Calculations with PBEsol in VASP serve to find the biaxial strain in the (001) plane that brings the density of K2NiO2 (I4/mmm) to 2.89 g/cm³, to within 0.01 g/cm³. Calculations are available only at -3.6, -2.4, -1.2 and 0 %, so the answer must be chosen from these settings.

The first run, at -1.2 %, gives 2.95 g/cm³. It is known that stretching a crystal usually lowers its density. The present value is too high, so the search moves to 0 % and obtains 2.89 g/cm³. The target of 2.89 g/cm³ is thereby reached within the tolerance, after two runs in total.